Finding the biaxial strain in the (001) plane at which MnCoNi2 (Pmmm) reaches a given volume per atom

The target is a volume per atom of 10.51 Å³ for MnCoNi2 (Pmmm), with a tolerance of 0.02 Å³. The setting to be varied is the biaxial strain in the (001) plane. All runs use PBEsol in VASP 6.6.1. Only the settings -2.4, -1.6, -0.8 and 0 % can be computed. Values between them are not available.

At 0 %, the starting point, the value is 10.75 Å³. So far the result is too high. It is known that stretching a crystal usually gives it more volume. The search therefore moves to -1.6 %. The value there is 10.50 Å³. That value falls within the tolerance, and the search stops here. By interpolation, the setting for exactly 10.51 Å³ is about -1.536 %.